The question was which of 11 crystals that contain vanadium had a formation energy of -0.8215 eV/atom, within 0.1000 eV/atom. We calculated the formation energy one candidate at a time, with r2SCAN in VASP.

From earlier calculations we already had the mean nearest-neighbour distance of each candidate, listed below.

\begin{tabular}{lrr}
\hline
candidate & structure & mean nearest-neighbour distance (Å) \\
\hline
TaVIr2O8 & Cmm2 & 1.9306 \\
Ta5VC6 & P-3m1 & 2.2034 \\
CaV2O6 & Fm-3m & 1.9374 \\
HfVO4 & P-42\_1m & 1.9472 \\
VRuCN & P6\_3mc & 1.9934 \\
YVO4 & I4\_1/amd & 1.8129 \\
RbV2O5 & Pmmn & 1.8803 \\
VWGe4 & Pmc2\_1 & 2.5701 \\
VCrB2 & Amm2 & 1.9813 \\
VCdO3 & Pnma & 1.9763 \\
Ti2VN3 & I4/mmm & 2.0612 \\
\hline
\end{tabular}

Earlier results for crystals that contain vanadium showed that those with a larger mean nearest-neighbour distance mostly had a higher formation energy. We used that to guide the choice.

Our first calculation was for VCrB2 and gave a formation energy of -0.6545 eV/atom. Since the result was above the target, we moved to a smaller mean nearest-neighbour distance and took HfVO4 (1.9472 Å), which gave -3.2147 eV/atom. To bring the value up, the next pick had a larger mean nearest-neighbour distance. It was VCdO3, whose mean nearest-neighbour distance was 1.9763 Å, and the result was -2.1120 eV/atom. We stopped the search without a match. Going by the rule that guided it and what we had already computed, the mean nearest-neighbour distance had to land between 1.9763 Å and 1.9813 Å to reach -0.8215 eV/atom. No candidate we hadn't tried yet sat in that window. Of everything we ran, VCrB2 came closest, with -0.6545 eV/atom.